The aim is to find, among 13 crystals that contain potassium, one with a maximum zone-centre phonon frequency without LO shift of 637.96 cm⁻¹ (tolerance 30.00 cm⁻¹). Candidates are calculated one by one using PET-OMat-S in UPET 0.3.1.

The mean atomic mass of each candidate is already known and is listed below.

| candidate | structure | mean atomic mass (u) |
|---|---|---|
| K4CuP2 | R-3m | 40.3 |
| KNaH2S2 | Pm | 21.4 |
| K2Cd2I3Cl3 | P-4m2 | 79.0 |
| KLiMoN2 | P-4m2 | 34.0 |
| K2InAuI6 | P4/mmm | 115.1 |
| KScHf2O6 | Pmm2 | 53.7 |
| K4PbP2 | R-3m | 60.8 |
| RbKLa2Te4 | C2/m | 114.1 |
| KSnAsCl2 | P-6m2 | 60.7 |
| K2WSnO6 | Fm-3m | 47.7 |
| KLaHf2O6 | Pmm2 | 63.1 |
| K3NaCuCl6 | R-3m | 37.9 |
| Cs3KAg2Sb2 | Pm | 112.1 |

Among crystals that contain potassium, a higher mean atomic mass has mostly gone with a lower maximum zone-centre phonon frequency without LO shift in earlier results. The search used this as a guide.

1. First candidate: Cs3KAg2Sb2, 176.26 cm⁻¹.
2. With the result too low, the next choice is K2Cd2I3Cl3, which has a lower mean atomic mass (79.0 u). The calculation gives 251.27 cm⁻¹.
3. As the result falls short of the target, the next candidate has a lower mean atomic mass. KSnAsCl2 (60.7 u) yields 211.39 cm⁻¹.
4. The rule of thumb fails for KSnAsCl2: its result is further from the target than before. Mean atomic mass therefore cannot be the only factor, and the search continues. With the result too low, the next choice is K4CuP2, which has a lower mean atomic mass (40.3 u). The calculation gives 393.10 cm⁻¹.
5. Too low. Moving to a lower mean atomic mass, the search takes KLiMoN2, at 34.0 u, which returns 652.23 cm⁻¹.

The result lies within the tolerance, which makes this the crystal being looked for.